Determination of the biaxial strain in the (001) plane at which Hf2Pd (I4/mmm) attains a specified density

Calculations with PBEsol in Quantum ESPRESSO 7.5 are used to establish the biaxial strain in the (001) plane that gives Hf2Pd (I4/mmm) a density of 13.73 g/cm³, to within 0.01 g/cm³. The available settings are restricted to -1, -0.5, 0, +0.5 and +1 %.

A first calculation is made at +1 %, with the result 13.55 g/cm³.
So far the value is too low. It is known that stretching a crystal usually lowers its density, and the search is therefore moved to 0 %, where 13.65 g/cm³ results.
From a straight line through the two latest points, the target is expected at about -0.80 %. A run at -1 %, the nearest possible setting, gives 13.73 g/cm³.
Agreement with the target within the tolerance is reached, and the search is closed, three runs having been made.

The following table lists every run mentioned in the preceding text, in the sequence in which the runs were made.

```json
[
  {"strain (%)": 1, "density (g/cm³)": 13.55},
  {"strain (%)": 0, "density (g/cm³)": 13.65},
  {"strain (%)": -1, "density (g/cm³)": 13.73}
]
```